This search targets an effective hole mass of 0.814 mₑ, within 0.003 mₑ, for GeS (single layer). The variable is the biaxial strain in its plane, and PBE calculations in Quantum ESPRESSO supply each value. We restrict the runs to -2.4, -1.2, +1.2 and +2.4 %, and no intermediate settings are computed.

We begin at -1.2 % and obtain 0.353 mₑ.
This is too low, and a single run does not show which way to go, so a second run follows at -2.4 %. It gives 0.316 mₑ.
The last step goes the wrong way, so the next run lies on the other side, at +1.2 %, and gives 0.808 mₑ.
A further step in the same direction, to +2.4 %, follows and gives 0.815 mₑ.
The value now falls within the tolerance, which ends the search after four runs.
An interpolation between the runs locates exactly 0.814 mₑ near +2.23 %.